**Finding the strain along [0001] under uniaxial stress that gives Si7PbC8 (P3m1) a chosen volume per atom**

For Si7PbC8 (P3m1), we look for the strain along [0001] under uniaxial stress that gives a volume per atom of 11.07 Å³, to within 0.01 Å³. Each run is an LDA calculation in GPAW. Only the settings -0.75, 0, +0.75 and +1.5 % are open to calculation, and no values in between can be tried.

At −0.75 %, the starting point, the result is 10.94 Å³. So far the value is too low. Physics gives a clear hint here: stretching a crystal usually gives it more volume. Following that hint, we move to 0 % and obtain 11.01 Å³. By a straight-line estimate from the two latest runs, we need about +0.64 %. The closest setting is +0.75 %, which gives 11.07 Å³. This is within the tolerance, and the search ends here after three runs.

The table below lists all runs described above, in the order in which they were carried out.

| strain (%) | volume per atom (Å³) |
|---|---|
| −0.75 | 10.94 |
| 0 | 11.01 |
| 0.75 | 11.07 |